Which of the crystals with the rock-salt structure meets a mean nearest-neighbour distance target

Of 10 crystals with the rock-salt structure, which reaches a mean nearest-neighbour distance of 2.338 Å (tolerance 0.030 Å)? Each candidate is calculated in turn with SevenNet-l3i5 in SevenNet 0.13.0. The mean atomic mass is already known for each candidate:

```
candidate  mean atomic mass (u)
CdTe                     120.00
AsTe                     101.26
PbS                      119.63
InBi                     161.90
LaAs                     106.92
CuO                       39.77
NbN                       53.46
InAs                      94.87
CaSe                      59.52
ScC                       28.48
```

The choice of candidate relies on earlier results for crystals with the rock-salt structure, in which a higher mean atomic mass mostly came with a larger mean nearest-neighbour distance.

First run on AsTe: 2.968 Å. A lower mean atomic mass should lower the result. Candidate ScC (28.48 u) gives 2.341 Å. This crystal is the one sought. Search complete.